I ran LAK in VASP to find the strain along [0001] under uniaxial stress at which YGa2 (P6/mmm) reaches a volume per atom of 21.734 Å³. The tolerance was 0.040 Å³. At the moment the only settings I can compute are -3, -1.5, 0, +1.5 and +3 %.

Starting at 0 %, I got 21.468 Å³. The current value is too low. The relevant fact here is that stretching a crystal usually gives it more volume. Following it, the next setting is +3 %. That run gives 21.960 Å³. A straight line through the last two runs reaches the target at about +1.6 %. The nearest available setting is +1.5 %, which gives 21.709 Å³. That is within the tolerance, so the search stops here.

Here are all the runs, in the order I made them.

```
strain (%)  volume per atom (Å³)
0                         21.468
3                         21.960
1.5                       21.709
```